Screening crystals of space group I4/mmm that contain tungsten for a chosen density

The aim was to find, among 10 crystals of space group I4/mmm that contain tungsten, one whose density is 14.1 g/cm³ to within 0.4 g/cm³. I used PBE in VASP and calculated one candidate at a time. For all candidates, the mean atomic mass was known beforehand. It is listed here.

```json
[
  {"candidate": "HfW2Te2", "mean atomic mass (u)": 160.3},
  {"candidate": "W3Se", "mean atomic mass (u)": 157.6},
  {"candidate": "W2BiN4", "mean atomic mass (u)": 90.4},
  {"candidate": "Tb4WO", "mean atomic mass (u)": 139.3},
  {"candidate": "WSi4", "mean atomic mass (u)": 59.2},
  {"candidate": "W2Sn", "mean atomic mass (u)": 162.1},
  {"candidate": "W2MoC4", "mean atomic mass (u)": 73.1},
  {"candidate": "W", "mean atomic mass (u)": 183.8},
  {"candidate": "Ca3W", "mean atomic mass (u)": 76.0},
  {"candidate": "Ta4W", "mean atomic mass (u)": 181.5}
]
```

Among crystals of space group I4/mmm that contain tungsten, earlier results show that those with a higher mean atomic mass mostly have a higher density. I used this to guide the choice.

1. My first calculation was for Ta4W. The result is 17.0 g/cm³.
2. The result lies above the target, so the next candidate was HfW2Te2, with a lower mean atomic mass of 160.3 u. Its result is 11.8 g/cm³.
3. A straight line through the last two results puts the target at a mean atomic mass of about 169.7 u. Of the remaining candidates, W2Sn comes nearest, at 162.1 u. It gives 15.3 g/cm³.

After three runs, the search ends without a match. From the results so far and the rule that guided the search, I expected the wanted crystal to have a mean atomic mass between 160.3 u and 162.1 u, but none of the untried candidates falls in that range. The closest result was that of W2Sn, at 15.3 g/cm³.